Target minimum direct gap for LiF (rock salt): a scan over pressure

This search looks for the pressure that brings the minimum direct gap of LiF (rock salt) to 10.23 eV. A deviation of up to 0.09 eV is accepted. All runs use PBEsol in Elk. All calculations start from structures that r2SCAN had already relaxed. The set of possible settings was limited to 0, 5, 10 and 20 GPa.

Run one is at 0 GPa, with a result of 9.23 eV. Since the first setting lies at one end of the range, a result that is too low leaves only one side open. The search moves to 5 GPa. This run gives 9.75 eV.

Fitting a straight line to the last two runs points to about 9.6 GPa. We take 10 GPa as the nearest option. The result is 10.22 eV. The tolerance is met, and the search stops after three runs.